The aim here is to find the biaxial strain in the (010) plane at which AlGa5As3P3 (Pm) has a density of 3.98 g/cm³, give or take 0.01 g/cm³, using calculations with GFN1-xTB in tblite 0.8.0. Only certain settings are open to the calculations here, namely 0, +1.2, +2.4 and +3.6 %.

At 0 %, the starting point, the result is 4.19 g/cm³. So far the value is too high. Since stretching a crystal usually lowers its density, the next setting to try is +2.4 %, which gives 4.05 g/cm³.

Drawing a straight line through the two most recent results puts the target near +3.6 %. We run at +3.6 %, the closest setting on offer, and get 3.98 g/cm³. That lies within the tolerance, and no further runs are needed.